## Crystals that contain molybdenum: screening for a given density

Goal: find which of 10 crystals that contain molybdenum comes to a density of 7.24 g/cm³, within 0.10 g/cm³. I ran r2SCAN+D3(BJ) in VASP 6.6.1, one candidate after another.

The table below lists the mean atomic mass of each candidate, which was already known.

```
candidate	mean atomic mass (u)
ReMoSe4 (P-6m2)	100
TaW2MoS8 (Pmm2)	75
TaMo3S8 (Pmm2)	60
MoSnS4 (P-6m2)	57
ReMoTe4 (Cm)	132
WMoSe4 (Amm2)	99
ReMoTe2S2 (Pmn2_1)	100
W3MoS8 (Imm2)	75
TaMoTe2S2 (P-6m2)	99
NbW2MoTe3S5 (Pm)	92
```

In earlier results for crystals that contain molybdenum, the density is mostly higher when the mean atomic mass is higher. This trend guides the choice. The search starts at ReMoSe4, whose density is 8.08 g/cm³. That is too high, so next is a crystal with a lower mean atomic mass: NbW2MoTe3S5, with 92 u. It gives 7.26 g/cm³. That is close enough to 7.24 g/cm³, so the search ends with this crystal.